## The share of Ga replaced by In at which ScGaN2 (P4/mmm) reaches a target density

At which share of Ga replaced by In does the density of ScGaN2 (P4/mmm) reach 6.5 g/cm³, within 0.1 g/cm³? MACE-MPA-0+D3(BJ) calculations in MACE 0.3.16 answer this. The set of possible settings consists of 0, 33.3, 66.7 and 100 % and nothing in between.

We start at 0 % and obtain 5.6 g/cm³. The run at the extreme setting returns a value below the target. This leaves settings on one side only, and the next candidate there is 66.7 %. It yields 6.3 g/cm³. The linear estimate from the last two runs points to about 86 %. We run at 100 %, the closest available setting, and obtain 6.5 g/cm³. The result meets the target 6.5 g/cm³ within the tolerance, and we stop here after three runs.